Target bulk modulus of RbI (rock salt) and the share of I replaced by F that yields it

The aim is to find the share of I replaced by F that brings the bulk modulus of RbI (rock salt) to 29.3 GPa, within 0.9 GPa. We answer this with PBEsol in VASP. The available settings are limited to 0, 25, 75 and 100 %.

We start at 25 % and obtain 12.0 GPa. The value falls short of the target. To find the direction, we run a second calculation at 100 %, which gives 29.5 GPa. This satisfies the tolerance, and the search concludes. Interpolating between the runs, we estimate that exactly 29.3 GPa is reached at about 99.1 %.